Biaxial strain in the (0001) plane as a means of setting the minimum direct gap of AlGa2As3 (P3m1)

For AlGa2As3 (P3m1), the question is which biaxial strain in the (0001) plane brings the minimum direct gap to 0.69 eV, within 0.02 eV. This is answered by calculations with PBEsol in GPAW 26.7.0. Runs are limited to 0, +0.8, +1.6 and +2.4 %, and no intermediate settings are available.

We begin at +1.6 %, which gives 0.40 eV.

The value falls short of the target. Since one run alone does not indicate the direction, we try +2.4 % next and obtain 0.25 eV.

A linear estimate from the last two results places the target near +0.05 %. We therefore run at 0 %, the closest available setting, and obtain 0.70 eV.

With this, the target of 0.69 eV is met within the tolerance, and the search stops here.